One candidate at a time, LDA calculations in the unnamed code give the mean nearest-neighbour distance of 9 crystals that contain platinum, with the aim of reaching 2.73 Å within 0.01 Å.

The mean atomic mass of each candidate is already known and is listed below.

| candidate | structure | mean atomic mass (u) |
|---|---|---|
| Pt2TeSe2S | P3m1 | 118 |
| Nb2PtIrW2Mo2 | P1 | 142 |
| Mn3Pt | P6_3/mmc | 90 |
| FeCo2Pt | C2/m | 92 |
| AuPt | CsCl type | 196 |
| MnPt2Se3 | P-3m1 | 114 |
| NiPdPt2Si2 | R-3m | 102 |
| Y2Pt2O7 | Fd-3m | 62 |
| Co5Pd2Pt | P3m1 | 88 |

The search is guided by earlier results for crystals that contain platinum, in which those with a higher mean atomic mass mostly also have a larger mean nearest-neighbour distance. The first result is that of Pt2TeSe2S: 2.53 Å. This is below the target, and Nb2PtIrW2Mo2 is chosen next for its higher mean atomic mass of 142 u. It yields 2.54 Å. With the value too low, a candidate with a higher mean atomic mass follows. AuPt, whose mean atomic mass is 196 u, gives 2.73 Å. The search ends here, as this crystal is the one that was looked for.